Target: a lattice parameter a of 5.846 Å for BaSrZr2O6 (P4/mmm), within 0.003 Å. Variable: pressure. Method: PBEsol in Quantum ESPRESSO. The settings at which a run can be performed are 0, 1.5, 3, 4.5 and 6 GPa, and no intermediate values are available.

Starting point: 0 GPa, with a result of 5.881 Å.

So far the result is too high. It is known that pressure usually shortens the lattice parameters. The next setting is therefore 1.5 GPa, and it yields 5.863 Å.

By a linear estimate through the last two points, the target lies at about 2.9 GPa. The next run uses 3 GPa and yields 5.847 Å.

This is within the tolerance of the target, and the search stops after three runs.